# Finding a crystal with a given density of states near the Fermi level among crystals of space group Pnma

This page records a search among 12 crystals of space group Pnma for a density of states near the Fermi level of 0.392 states/eV per atom, with a tolerance of 0.010 states/eV per atom. Each candidate is calculated in turn with PBE in FLEUR MaX-R8.1. Structures were not relaxed in these runs but taken from a prior relaxation with PBEsol.

For every candidate, the mean atomic mass is known in advance and is listed below.

```
candidate  mean atomic mass (u)
HfSi                      103.3
PtSi                      111.6
CrP                        41.5
TiSi                       38.0
PdB                        58.6
PtGe                      133.9
MoP                        63.5
ZrGe                       81.9
MnAs                       64.9
ZrSi                       59.7
PdSn                      112.6
NbP                        61.9
```

For crystals of space group Pnma, previous results suggest that the density of states near the Fermi level is usually lower when the mean atomic mass is higher. This steers the search. A first calculation, for ZrGe, yields a density of states near the Fermi level of 0.228 states/eV per atom. This is below the target, so we move to a crystal with a lower mean atomic mass, namely PdB (58.6 u), which gives 0.389 states/eV per atom. This crystal is the one sought, which ends the search after two runs.